TiSi2O6 (C222): choosing the biaxial strain in the (100) plane to obtain a given density

We seek the biaxial strain in the (100) plane at which TiSi2O6 (C222) attains a density of 2.333 g/cm³, within 0.006 g/cm³, using PET-MAD-S 1.6+D3(BJ) calculations in UPET. Calculations are, however, available only at -2.4, -1.2, 0, +1.2 and +2.4 %, so the answer must be drawn from these settings alone.

Starting at 0 %, one obtains 2.383 g/cm³. +1.2 % is the setting taken next. The reasoning is straightforward: the value is at present too high, and stretching a crystal usually lowers its density. At +1.2 % the calculation gives 2.356 g/cm³. Drawing a straight line through the two most recent results, one expects the target at roughly +2.2 %. At +2.4 %, the nearest available setting, the value is 2.330 g/cm³. This falls within the tolerance, and the search concludes after three runs.